### Tuning the volume per atom of ZnCd3S4 (P3m1) by biaxial strain in the (0001) plane

At which biaxial strain in the (0001) plane does ZnCd3S4 (P3m1) have a volume per atom of 22.09 Å³, within 0.06 Å³? To be answered by LDA calculations in GPAW. Runs are available only at -2.4, -1.2, 0, +1.2 and +2.4 %.

Initial setting 0 %, result 22.38 Å³. -2.4 % was chosen next because stretching a crystal usually gives it more volume and the value so far is too high. It gives 21.76 Å³. Estimate by straight line: -1.1 %. Next run at -1.2 %: 22.07 Å³. That meets the tolerance. No further runs needed.